The question is which of 12 crystals that contain sulfur has a volume per atom of 19.28 Å³, within 0.70 Å³. We calculate the volume per atom for one candidate at a time, with AM05 in VASP 6.6.1.

The table below lists the mean atomic mass of each candidate, which is already known.

\begin{tabular}{lr}
\hline
candidate & mean atomic mass (u) \\
\hline
HfPbSO2 (P4/mmm) & 89.95 \\
Sn3Te2S (I4/mmm) & 107.23 \\
InAgSeS (R3m) & 83.43 \\
Be4S3O (P-43m) & 18.53 \\
ZrS2 (Pca2\_1) & 51.78 \\
CuBiS2 (I-42d) & 84.16 \\
BaFe2S4 (I4/m) & 53.89 \\
AgHgSI (Pmma) & 116.86 \\
BeSO4 (I-4) & 17.51 \\
Sn2SeS (P4/mmm) & 87.11 \\
CdPbS2 (R-3m) & 95.93 \\
GaInTeS (Pm) & 86.05 \\
\hline
\end{tabular}

Earlier results for crystals that contain sulfur show that those with a higher mean atomic mass mostly have a larger volume per atom. This guides the choice of the next candidate.

1. We start with Be4S3O and obtain a volume per atom of 12.13 Å³.
2. That is too low, so a crystal with a higher mean atomic mass is next: BaFe2S4, with a mean atomic mass of 53.89 u. It gives 19.60 Å³.

That meets the target of 19.28 Å³, so the search stops with this crystal.